This section describes a search over 15 films that contain oxygen. The target is an electron affinity of 6.053 eV, with a tolerance of 0.200 eV, and each electron affinity is computed with PBE in SIESTA 5.4.2, one candidate at a time. Structural relaxation was done beforehand with r2SCAN.

The candidates and their band gap, as known from earlier calculations, are these:

```
candidate,crystal structure,film,band gap (eV)
KNO3(11-20),R3m,5.5 Å,3.3
ZrHfO4(001),P-42_1m,19.3 Å,3.4
LaTaSiGeO8(100),I-4m2,3.5 Å,1.8
MgZn3Cd2O6(10-10),P31m,10.2 Å,1.2
HfTiO4(100),Pmma,7.8 Å,2.4
LaScAl2O6(100),Imm2,8.0 Å,3.1
ZrGeO4(100),Cmmm,6.5 Å,1.6
HfSnO4(010),P2_1/c,9.6 Å,2.4
MoPbO4(001),I4_1/a,9.0 Å,2.5
Ca2PbO4(010),Pbam,4.9 Å,1.8
MgO(110),zinc blende,11.4 Å,2.9
GeO2(110),rutile,15.6 Å,1.5
ZrO2(001),P2_1/c,10.3 Å,3.5
ScAlO3(11-20),R3c,5.1 Å,3.6
AlGaO3(010),Cc,5.6 Å,3.2
```

In films that contain oxygen, as earlier results show, the electron affinity mostly decreases as the band gap becomes larger. This served as our guide in the search.

The first candidate is ScAlO3(11-20), and its electron affinity comes out as 2.714 eV. The last result falls short, so we go to ZrGeO4(100), where the band gap is smaller (1.6 eV). The calculation gives 6.104 eV. This is the crystal we were looking for, so the search ends here.